This work finds, by AM05 calculations with VASP 6.6.1, the biaxial strain in the (001) plane for which the mean nearest-neighbour distance of Hf2NiPtSi4 (Pm) equals 2.500 Å to within 0.001 Å. The accessible settings are limited to -1.5, -0.75, 0, +0.75 and +1.5 %.

A first calculation at 0 % returns 2.496 Å. Because stretching a crystal usually moves its atoms apart, a result that is too low points to +1.5 % as the next setting. This run gives 2.504 Å.

A straight line through the last two runs reaches the target near +0.75 %. The nearest available setting, +0.75 %, gives 2.500 Å. Agreement with the target of 2.500 Å is within the tolerance, which concludes the search after three runs.